We calculate the band gap of 10 crystals that contain zinc one after another, with DD-RSH-CAM in VASP, until one lands within 0.1 eV of 4.3 eV. The crystal structures come from an earlier relaxation with r2SCAN. The mean atomic mass of each candidate, known beforehand, appears below.

```
candidate    structure  mean atomic mass (u)
Zn3BeS4          P-43m                    42
Zn2AlAgS4        I-42m                    49
MgZnSe2          P-4m2                    62
MgZn3S4          P-43m                    44
ZnS           wurtzite                    49
ZnSe       zinc blende                    72
Cu2ZnSnS4          I-4                    55
Zn3HgSeS3         P3m1                    71
Mg3ZnS4          P-43m                    33
ZnTe       zinc blende                    96
```

Earlier results on crystals that contain zinc guide the selection. Where the mean atomic mass is higher, the band gap is mostly smaller.

The first calculation treats Zn3HgSeS3 and yields 2.3 eV. That is too low, so the next candidate has a lower mean atomic mass: Zn3BeS4, at 42 u. It gives 4.7 eV. The result exceeds the target. We move to a higher mean atomic mass and pick Zn2AlAgS4 (49 u), which gives 3.8 eV. The linear estimate from the last two results is a mean atomic mass of about 45 u. The nearest remaining candidate is MgZn3S4, at 44 u, which gives 4.3 eV. The result matches the target of 4.3 eV within the tolerance. This is the crystal the search looks for.